The question for LuNiSb (half-Heusler) is at which pressure its minimum direct gap reaches 1.27 eV, within 0.01 eV. We answer it with PBEsol calculations in GPAW 26.7.0. Runs exist for 0, 2, 4 and 8 GPa and for no other settings, so the question has to be answered on this grid.

A first calculation at 0 GPa yields 1.23 eV. Since the first run, made at the end of the range, gave a value that was too low, every setting that could raise it lies on the same side. We take 2 GPa next and find 1.27 eV. This is within the tolerance of the target, so the search ends here.